Our aim is a change in volume per atom of -3.285 % for Sb2PI (P3m1), within 0.400 %. The setting to vary is the pressure, and each run is a PBE+D3(BJ) calculation in the unnamed plane-wave code. Runs can be done at 1.5, 3, 4.5 and 6 GPa, but not at any setting in between or beyond.

A first calculation at 6 GPa yields -10.422 %. Starting at one end of the range gave a value below what we want. From here the search can only go one way, so we try 3 GPa. The result is -6.002 %. Drawing a straight line through the last two points puts the target near 1.2 GPa, so we run at 1.5 GPa, the closest setting available, and get -3.296 %. This result is close enough, so no further runs are needed.

The table below lists every run described above, in the order in which they were made.

| pressure (GPa) | change in volume (%) |
|---|---|
| 6 | -10.422 |
| 3 | -6.002 |
| 1.5 | -3.296 |